For W2TeSe3 (P3m1), the biaxial strain in the (0001) plane that gives a density of 9.185 g/cm³, within 0.010 g/cm³, is sought with rev-vdW-DF2 calculations in VASP. Only the settings -0.5, 0, +0.5 and +1 % are available for runs.

Run one: 0 %, with 9.322 g/cm³.

The current value is too high. As stretching a crystal usually lowers its density, the search steps to +1 % and obtains 9.182 g/cm³. That meets the target of 9.185 g/cm³ within tolerance. The search stops here, after two runs.